## Finding the strain along the line at right angles to a shortest lattice vector under uniaxial stress that gives GaInSeS (single layer) a chosen minimum direct gap

This search looks for the strain along the line at right angles to a shortest lattice vector under uniaxial stress that gives GaInSeS (single layer) a minimum direct gap of 1.151 eV, to within 0.010 eV. Each run is a PBE calculation in GPAW 26.7.0. The possible settings are 0, +1.2, +2.4 and +4.8 %. Values between them were not calculated.

The first run is made at 0 %. The result is 1.344 eV. A result that is too high at an extreme setting leaves settings on one side only. The search therefore continued with +2.4 %. This run gave 1.249 eV. By a linear estimate, the target lies at about +4.9 %. The run is made at +4.8 %, the nearest possible setting. It yields 1.149 eV. This is close enough to the target. The search took three runs in all.